PBE calculations in VASP are used to find the biaxial strain in the (001) plane at which Mg2SeS (P-4m2) has a birefringence of -0.003, to within 0.001. Only the settings 0, +1.2, +2.4 and +3.6 % are open for runs.

Initial setting 0 % gives 0.002. First run at an extreme setting: the value is too high. All remaining settings lie on one side of it. Next is +2.4 %, with a result of -0.005. The last two points put the target near +1.7 % on a straight line. Run at +1.2 %, the nearest available, gives -0.002. This is within the tolerance, so the search ends.